What we set out to find was the strain along [001] under uniaxial stress that brought the volume per atom of Mg3Zn2O5 (C2/m) to 9.74 Å³ within 0.02 Å³, using SevenNet-l3i5 calculations in SevenNet. Only the settings -3, -1.5, 0, +1.5 and +3 % are admissible for the calculations.

Our first try was at −1.5 %, which came out at 9.79 Å³. At this point the value was too high. We knew that stretching a crystal usually gives it more volume, so we moved to −3 %, which gave 9.71 Å³. We ran out of settings without a match. The neighbouring settings −3 % and −1.5 % bracketed 9.74 Å³, yet both results missed the tolerance. Of the two, −3 % came closest, at 9.71 Å³. Drawing a straight line between them put the target at roughly −2.4 %.